Finding the strain along [111] under uniaxial stress at which GaN (zinc blende) reached a chosen volume per atom

For GaN (zinc blende), we looked for the strain along [111] under uniaxial stress at which the volume per atom was 11.76 Å³, give or take 0.01 Å³. We ran r2SCAN+D3(BJ) in GPAW 26.7.0 at one setting after another. We restricted ourselves to 0, +0.75, +1.5 and +2.25 %, because no calculations could be carried out at any other setting.

As a starting point we chose 0 %. The result was 11.60 Å³. We were too low at this stage. Since stretching a crystal usually gives it more volume, we moved to +1.5 %, on the side that should correct this. That run gave 11.71 Å³. From the last two points, a straight line gave about +2.18 % for the target. The nearest available setting was +2.25 %. It gave 11.76 Å³. Since this was close enough to the target of 11.76 Å³, no further runs were needed.